A crystal with the wanted band gap among crystals of space group I-4m2 that contain phosphorus

Using FLEUR with LDA, candidates among 9 crystals of space group I-4m2 that contain phosphorus are calculated one by one until one has a band gap of 1.2 eV, within 0.1 eV. Before these calculations, all structures had been relaxed using PBEsol. For each candidate the table gives the mean atomic mass, which is known beforehand.

```
candidate	mean atomic mass (u)
AlIn2P3	58.3
Ga2InBi2P	117.2
Ga2InSbP2	73.0
Al2GaP3	36.1
Ga2InP3	57.9
AlGa2As2P	57.9
AlIn2As2P	72.9
Al3Sb2P	59.2
GaIn2As2P	80.0
```

Among crystals of space group I-4m2 that contain phosphorus, a higher mean atomic mass mostly goes with a smaller band gap, according to earlier results. The choice follows this.

For Al2GaP3, taken first, the band gap is 1.5 eV. To bring the value down, AlGa2As2P is chosen (mean atomic mass 57.9 u, higher). Result: 1.1 eV. Close enough to 1.2 eV, so this crystal is the answer. Stopped after two runs.